For GaInN2 (R-3m), I searched for the pressure that gives a lattice parameter c of 15.7045 Å within 0.0200 Å, using calculations with optB88-vdW in SIESTA 5.4.2. Runs were possible only at 0, 4, 8 and 16 GPa, so I had to choose from these values.

I started at 0 GPa and got 15.7605 Å.

The value so far was too high. Since pressure usually shortens the lattice parameters, I moved to 4 GPa, which gave 15.6468 Å. Neither 0 GPa nor 4 GPa gives a result within the tolerance of the target, although the target of 15.7045 Å lies between their results and the two settings are neighbours. The best I could get was 15.7605 Å with 0 GPa. A straight line between the two results reaches the target at roughly 2.0 GPa.